Target minimum direct gap among crystals of three elements

The search covers 13 crystals of three elements. Minimum direct gap is calculated successively with HISS+SOC in the unnamed plane-wave code until a value within 0.200 eV of 4.002 eV is found. Before the property calculations, each structure was relaxed with r2SCAN. Known values of mean atomic mass for all candidates:

| candidate | mean atomic mass (u) |
|---|---|
| GaIn3Sb4 (Pmm2) | 112.7 |
| KTaO3 (cubic perovskite) | 53.6 |
| AlAgSe2 (I-42d) | 73.2 |
| GaCuO2 (R-3m) | 41.3 |
| ZnGeP2 (I-42d) | 50.0 |
| Mg2TaN3 (C2/m) | 45.3 |
| Ga5Sb2As3 (Imm2) | 81.7 |
| In3BiS6 (P2_1/m) | 74.6 |
| In5Sb2As3 (Imm2) | 104.2 |
| Mg4Bi2O (I4/mmm) | 75.9 |
| In2AsP (P3m1) | 83.9 |
| MgZn2Te3 (Cmc2_1) | 89.6 |
| RbTaO3 (cubic perovskite) | 62.9 |

The choice of the next candidate follows a trend seen in earlier results for crystals of three elements: a higher mean atomic mass mostly comes with a smaller minimum direct gap. First calculated: GaIn3Sb4, with a minimum direct gap of 0.308 eV. The value is too low. RbTaO3, whose mean atomic mass is lower at 62.9 u, is calculated next and gives 4.446 eV. A straight line through the last two results puts the target at a mean atomic mass of about 68.2 u. Of the candidates left, AlAgSe2 comes nearest, at 73.2 u, and it gives 2.732 eV. No untried candidate has a mean atomic mass in the interval from 62.9 u to 73.2 u, which is where the results so far and the search rule place the wanted crystal. The search therefore ended without finding it. The closest result was 4.446 eV, obtained for RbTaO3.